The task is to find the biaxial strain in the (110) plane at which AlAgTe2 (I-42d) has an in-plane stress of 0.647 GPa. A deviation of 0.100 GPa is allowed. Each run is a calculation with r2SCAN+D3(BJ), done in the unnamed code. Only the following settings can be computed: -1.6, -0.8, +0.8 and +1.6 %.

The first setting is +1.6 %. The value there is 1.245 GPa. The value so far is too high. We know that more stretching needs more tensile stress. So the next setting is -0.8 %, on the side this points to. It gives -0.628 GPa.

By a linear estimate, the target is reached at about +0.83 %. We take +0.8 %, the nearest setting. The run gives 0.623 GPa. This value is close enough to the target of 0.647 GPa. The search stops here.